Calculations with PBEsol in Quantum ESPRESSO 7.5 are used to find at which strain along [110] under uniaxial stress the transverse strain of Sc3AlN4 (P4/mmm) comes to 0.569 %, within 0.050 %. Runs could be performed at -2.4, -1.2, +1.2 and +2.4 % and at no other settings.

A first calculation at +1.2 % gives -0.251 %. Here the value was too low, and a crystal that is stretched in one direction usually shrinks across it. The next setting chosen on that basis was -1.2 %, giving 0.261 %. On a straight line through the two latest results, the target falls at about -2.6 %, and the run at -2.4 %, the nearest available setting, gives 0.539 %. The result falls within the tolerance, which concluded the search.